# A target volume per atom among crystals of three elements

The question is which of 14 crystals of three elements has a volume per atom of 22.5 Å³, within 0.6 Å³. I calculated the volume per atom with LDA in ABINIT, one candidate at a time. These are the candidates, along with their mean atomic mass, which is already known:

```
candidate,structure,mean atomic mass (u)
Nb2AsC,P6_3/mmc,68.19
NaTiO2,R-3m,25.71
Zr2CN,R-3m,52.12
BaTiO3,Amm2,46.64
CsCaF3,cubic perovskite,46.00
EuTiO3,cubic perovskite,49.56
PtTeSe,P3m1,133.88
SrHfO3,cubic perovskite,62.82
Ca3PbO,Pm-3m,68.69
BaTiO3,R3m,46.64
Cd2SeS,P3m1,83.96
MgZnO2,P3m1,30.42
CsSnI3,cubic perovskite,126.46
ZrTiN2,P4/mmm,41.78
```

Earlier results for crystals of three elements show that a higher mean atomic mass mostly goes with a larger volume per atom, so that's a useful guide for picking the next candidate.

BaTiO3 (R3m) comes first, at 12.4 Å³. The value falls short, so the search moves to a higher mean atomic mass. Cd2SeS, with 83.96 u, comes out at 25.4 Å³. Drawing a straight line through the previous two points, the target should be near a mean atomic mass of 75.63 u. The nearest remaining candidate is Ca3PbO, at 68.69 u, which gives 21.1 Å³. After three runs, I have to report that the search came up empty. The results and the search rule both point to a mean atomic mass somewhere between 68.69 u and 83.96 u, and there's no untried candidate in that interval. Ca3PbO's value of 21.1 Å³ was the nearest we got.